**Tuning the lattice parameter b of AlAgTeSe (I2_12_12_1) by share of Al replaced by Ga**

Problem: find the share of Al replaced by Ga at which the lattice parameter b of AlAgTeSe (I2_12_12_1) reaches 11.5196 Å within 0.0030 Å. The lattice parameter b is calculated with PBEsol in VASP 6.6.1. Runs can be performed at 0, 25, 50, 75 and 100 %, and at no other setting.

The search begins at 75 %, where the value obtained is 11.5590 Å.

Too high. With one point the direction is undetermined, so the next run is at 25 %: 11.5304 Å.

The linear estimate based on the last two runs is 6 %. At 0 %, the nearest setting available, the result is 11.5179 Å.

With this result the target of 11.5196 Å is reached within the tolerance, and the search stops.